We used VASP with PBE to work out which biaxial strain in the (001) plane gave Cu3AgBr4 (P-43m) a volume per atom of 25.367 Å³, allowing 0.020 Å³ either way. Only the settings -2, -1, 0, +1 and +2 % are admissible for the calculations.

Our first try was at −2 %, which came out at 25.007 Å³.

At this point the value was too low. We knew that stretching a crystal usually gives it more volume, so we moved to 0 %, which gave 25.262 Å³.

A straight line through the last two runs reached the target at about +0.8 %. The nearest setting available was +1 %, and it gave 25.378 Å³.

That met the target. At +1 % we had 25.378 Å³, close enough to 25.367 Å³, after three runs.

For reference, this is every run we made, listed in the order we made them.

```
strain (%)  volume per atom (Å³)
−2                        25.007
0                         25.262
1                         25.378
```